Which of 16 crystals of space group Pm-3m has a density of 6.3 g/cm³, within 0.2 g/cm³? We calculate the density for one candidate at a time, with revPBE in SIESTA 5.4.2. Each candidate comes with a known mean atomic mass, listed below.

```json
[
  {"candidate": "Ta3AlC", "mean atomic mass (u)": 116.4},
  {"candidate": "CaMg3F8", "mean atomic mass (u)": 22.1},
  {"candidate": "MgNi3C", "mean atomic mass (u)": 42.5},
  {"candidate": "Ni4N", "mean atomic mass (u)": 49.8},
  {"candidate": "Cd3HgO4", "mean atomic mass (u)": 75.2},
  {"candidate": "Ca3GeO", "mean atomic mass (u)": 41.8},
  {"candidate": "Mg3CdO4", "mean atomic mass (u)": 31.2},
  {"candidate": "Mn3AlC", "mean atomic mass (u)": 40.8},
  {"candidate": "Ca3MgF8", "mean atomic mass (u)": 24.7},
  {"candidate": "ZnCd3O4", "mean atomic mass (u)": 58.3},
  {"candidate": "Mg8GeSn3", "mean atomic mass (u)": 51.9},
  {"candidate": "Mg4N", "mean atomic mass (u)": 22.2},
  {"candidate": "Sc3HfN4", "mean atomic mass (u)": 46.2},
  {"candidate": "ZnNi3C", "mean atomic mass (u)": 50.7},
  {"candidate": "Ti3AlC", "mean atomic mass (u)": 36.5},
  {"candidate": "Ca3PbO", "mean atomic mass (u)": 68.7}
]
```

The choice follows a trend from earlier results for crystals of space group Pm-3m: a higher mean atomic mass mostly comes with a higher density.

We start with Ca3GeO. The result is 3.2 g/cm³.

The value falls short. We choose Cd3HgO4, whose mean atomic mass of 75.2 u is higher. The calculation yields 8.7 g/cm³.

A straight line through the two latest results points to a mean atomic mass near 60.6 u. The remaining candidate closest to this is ZnCd3O4 (58.3 u). The calculation yields 7.3 g/cm³.

Fit a straight line to the last two results. The target sits at a mean atomic mass of about 46.2 u. Sc3HfN4, with 46.2 u, is the best match left and yields 6.6 g/cm³.

The result lies above the target. The next candidate needs a lower mean atomic mass. We take MgNi3C (42.5 u) and get 6.2 g/cm³.

That matches the target of 6.3 g/cm³, and we stop here after five runs.